### Searching crystals of space group I4/mmm for a target maximum zone-centre phonon frequency without LO shift

Which of these 10 crystals of space group I4/mmm comes to a maximum zone-centre phonon frequency without LO shift of 628.1 cm⁻¹, within 20.0 cm⁻¹? Each is calculated in turn with PET-OMAD-S using UPET.

Previous calculations supply the following values of mean nearest-neighbour distance:

```
candidate	mean nearest-neighbour distance (Å)
WMo2	2.72
Ta3Pt4	2.71
K2HgO2	2.23
Ba2PbO4	2.27
CaN2	1.61
Ba2HfSe4	2.76
BaMg2Si2	2.77
Ca2ZnAs2	2.54
TaPd2	2.72
Sc4InN5	2.21
```

Within crystals of space group I4/mmm, earlier results link a larger mean nearest-neighbour distance to a lower maximum zone-centre phonon frequency without LO shift in most cases. This points the search to the next candidate. We begin with Ta3Pt4. Its maximum zone-centre phonon frequency without LO shift comes out as 186.1 cm⁻¹. The result is below the target. We turn to Ba2PbO4, whose mean nearest-neighbour distance is smaller at 2.27 Å, and obtain 547.7 cm⁻¹. The last two results, joined by a straight line, reach the target at a mean nearest-neighbour distance of about 2.17 Å. Next comes Sc4InN5, the closest left at 2.21 Å, which gives 630.1 cm⁻¹. This result lies within the tolerance, which identifies the crystal being searched for.